Among 9 crystals that contain germanium, one with a minimum direct gap of 1.29 eV within 0.20 eV is sought. Candidates are calculated one after another using B3LYP in VASP. Before these calculations, the structures had been relaxed using PBEsol. The table below lists the candidates together with their known mean atomic mass.

| candidate | structure | mean atomic mass (u) |
|---|---|---|
| GePbSeS | R3m | 97.72 |
| ZrSi4GeN8 | F-43m | 27.73 |
| GePbTeSe | R3m | 121.60 |
| Si5Ge3 | P-43m | 44.79 |
| TiGe2SnO6 | P4mm | 40.78 |
| GeSiC2 | P6_3mc | 31.18 |
| Si7Ge8Sn | P-4m2 | 56.02 |
| Si2Ge | P3m1 | 42.93 |
| Si2GeN4 | Pm | 26.40 |

In earlier work on crystals that contain germanium, crystals with a higher mean atomic mass were mostly found to have a smaller minimum direct gap. The search uses this tendency to select candidates.

For the first candidate, TiGe2SnO6, the calculation gives 4.14 eV. The value lies above the target. The search therefore moves to GePbSeS, with a higher mean atomic mass of 97.72 u, and obtains 1.00 eV. As the result falls short of the target, the next candidate has a lower mean atomic mass. This is Si7Ge8Sn, at 56.02 u, which gives 1.48 eV. With its result inside the tolerance, this crystal is the one sought, and no further candidates are examined.